A screen of crystals that contain scandium for a chosen maximum zone-centre phonon frequency without LO shift

The goal is a maximum zone-centre phonon frequency without LO shift of 616 cm⁻¹, within 20 cm⁻¹, among 12 crystals that contain scandium. Each candidate is calculated in turn, using PBE in the unnamed code.

Known values of the mean nearest-neighbour distance, taken from earlier calculations, are given for all candidates in the table.

```
candidate     structure  mean nearest-neighbour distance (Å)
LuScO3           I4/mcm                                2.099
ScGa2InN4            Pm                                2.009
Y3ScHg4           Im-3m                                3.189
ScGaO3               Cm                                1.941
Sc4AlGaN6            C2                                2.164
Sc8P3I3            C2/m                                2.696
ScAlCu2O4         P-3m1                                1.900
Sc3Tl        Cu3Au type                                3.208
Sc2AlGaO6            R3                                1.952
Sc3Al2InN6         P4mm                                2.095
Sc4Al3InN8         C2/m                                2.129
Sc2Pd3Ru3C2       P-4m2                                2.227
```

The choice is guided by earlier results for crystals that contain scandium: where the mean nearest-neighbour distance is larger, the maximum zone-centre phonon frequency without LO shift is mostly lower. We start with ScGaO3, which gives 716 cm⁻¹. Above target, so we choose a larger mean nearest-neighbour distance. Sc4Al3InN8 (2.129 Å) gives 680 cm⁻¹. Too high. Moving to a larger mean nearest-neighbour distance, we try Sc4AlGaN6 (2.164 Å) and get 650 cm⁻¹. With the result too high, we turn to Sc2Pd3Ru3C2, which has a larger mean nearest-neighbour distance (2.227 Å). Result: 604 cm⁻¹. The search is therefore over: this crystal meets 616 cm⁻¹.